Selecting from crystals that contain indium by effective electron mass

The aim is to find, among 9 crystals that contain indium, a crystal whose effective electron mass is within 0.01 mₑ of 0.32 mₑ. Each candidate is calculated in turn with r2SCAN in VASP. Previously calculated minimum direct gaps of the candidates are given in the table below.

| candidate | structure | minimum direct gap (eV) |
|---|---|---|
| Y2GaInO6 | R3 | 3.6 |
| LiInSnO4 | Pmc2_1 | 2.7 |
| Y3AlInN5 | R3m | 1.9 |
| AlIn4As4P | Cm | 0.6 |
| GaInN2 | P-4m2 | 0.6 |
| In4BP5 | Cm | 0.9 |
| In2Sn3O6 | I4/mmm | 0.4 |
| TaNbIn2O8 | P2 | 4.1 |
| In4AsP3 | Pmm2 | 0.8 |

The choice uses the trend found earlier for crystals that contain indium: a larger minimum direct gap mostly comes with a larger effective electron mass. The search begins with AlIn4As4P, with an effective electron mass of 0.05 mₑ. The value falls short of the target, so Y3AlInN5, with a larger minimum direct gap of 1.9 eV, comes next and gives 0.42 mₑ. Being too high, the result calls for a smaller minimum direct gap. In4BP5, with 0.9 eV, gives 0.32 mₑ. This result is within tolerance of the target, so this is the crystal sought.